To find a crystal among 11 crystals of space group P-6m2 with a longitudinal speed of sound of 5.8 km/s to within 0.1 km/s, sequential r2SCAN calculations were carried out in the unnamed plane-wave code. Each candidate is listed below together with its known mean atomic mass.

```
candidate  mean atomic mass (u)
TiNbN2                     42.2
Ta4NbC5                    87.7
HfNb3N4                    64.2
WMo2C3                     68.6
TaMo3N4                    65.6
ZrHfN2                     74.4
HfNb2VN4                   58.9
Mo2SbAs                    97.1
HfTaNb2N4                  75.2
Nb2AsP                     72.9
CrMoCN                     43.5
```

For crystals of space group P-6m2, earlier results indicated that the longitudinal speed of sound was mostly lower when the mean atomic mass was higher. The choice of candidates followed this trend. The search started with TaMo3N4 and obtained 8.0 km/s. To lower the result, we selected Mo2SbAs, whose mean atomic mass of 97.1 u was higher, and obtained 5.8 km/s. This crystal was accordingly the one sought, and no further candidates were examined after two runs.